Among 12 crystals of space group Cm that contain oxygen, I wanted to find one with a band gap of 2.92 eV, allowing 0.10 eV. Rather than calculating all of them, I computed the band gap with PBEsol in GPAW for one candidate after another.

The following table summarises the formation energy of each candidate, taken from calculations carried out earlier.

```
candidate    formation energy (eV/atom)
BaSrZrHfO6                       -3.388
LaScNb2O8                        -3.111
HfSn3O8                          -2.074
Lu2ScNbO7                        -3.314
Ba3TiAl2O8                       -2.833
Ta2BiPTe4O4                      -1.096
MgZn3CdO5                        -1.593
Mg2Al3InO8                       -2.648
Zn2Al3InO8                       -2.298
Mn2SiTeO7                        -1.671
LuY2ScO6                         -3.526
MgZn5O6                          -1.663
```

Among crystals of space group Cm that contain oxygen, a higher formation energy has mostly gone together with a smaller band gap in earlier results, and I let this guide my choice.

The first candidate is Ba3TiAl2O8, with a band gap of 2.34 eV. As the value is too low, I went on to LaScNb2O8, whose formation energy of -3.111 eV/atom is lower. The calculation gives 2.90 eV. With this, I have found the crystal sought. The search took two runs.